### Searching among crystals that contain nitrogen for a wanted shear modulus

Target: a shear modulus of 84.9 GPa, with a tolerance of 5.0 GPa. Candidates: 12 crystals that contain nitrogen. Each is calculated in turn with PET-OMat-S in UPET. Earlier calculations give the following values of formation energy for the candidates:

| candidate | structure | formation energy (eV/atom) |
|---|---|---|
| CrMoN2 | P6_3/mmc | -0.499 |
| ZrWN2 | Imm2 | -0.984 |
| AlB4P4N | R3m | -0.564 |
| TiNbVN3 | P3m1 | -1.234 |
| CrWMo2N4 | P3m1 | -0.421 |
| Ga3InN4 | P4/mmm | 0.093 |
| ScAlGa6N8 | C2/m | -0.411 |
| GaInSbN | P4/mmm | 0.656 |
| SiGeSnN4 | P2_1/m | -0.276 |
| AlFe6BiN2 | Fm-3m | 0.016 |
| Mn3Co3Ni2N2 | P-4m2 | -0.112 |
| AlInB4N6 | P3m1 | -0.518 |

We choose candidates with one rule in mind: in earlier results for crystals that contain nitrogen, those with a higher formation energy mostly had a lower shear modulus.

1. We start with CrMoN2. Its shear modulus comes out as 189.6 GPa.
2. That result is too high, so a crystal with a higher formation energy comes next: GaInSbN, whose formation energy is 0.656 eV/atom. It gives 33.9 GPa.
3. A straight line through the last two results puts the target at a formation energy of about 0.278 eV/atom. Of the remaining candidates, Ga3InN4 comes closest, with 0.093 eV/atom, and gives 109.3 GPa.

The search ends here without a match. Going by the results so far and the rule that guided the search, the crystal we want should have a formation energy between 0.093 eV/atom and 0.656 eV/atom, but none of the untried candidates falls in that range. The closest result came from Ga3InN4, at 109.3 GPa.